**Share of Sn replaced by Si as a control on the lattice parameter b of Ge11Sn5 (Pm)**

At which share of Sn replaced by Si would the lattice parameter b of Ge11Sn5 (Pm) come to 4.008 Å, within 0.010 Å? We answered this with r2SCAN runs in VASP. Only the settings 0, 40, 60, 80 and 100 % were accessible to the calculations.

At 40 %, the first result was 4.108 Å. The value was above the target, and the direction was not yet known, so we tried 80 % next. This gave 4.001 Å. It was within the tolerance, so the search stopped there. Interpolated between the runs, 4.008 Å itself corresponded to about 77.4 %.